Goal: a band gap of 2.555 eV for NaLaTi2O6 (Pmm2), within 0.006 eV, by tuning the pressure. Calculations: r2SCAN in VASP 6.6.1. Before these runs, the structures were relaxed with LDA. For this, I am restricted to runs at 0, 2.5, 5, 7.5 and 10 GPa.

Run 1 at 0 GPa: 2.485 eV. My starting point was already at the end of the range, and the result there was too low. That leaves only one direction to go, so the next run was 2.5 GPa, which gave 2.520 eV.

By a straight line through the last two results, the target lies at about 5.0 GPa. I ran the nearest setting, 5 GPa, and got 2.551 eV. Close enough to 2.555 eV. Search done.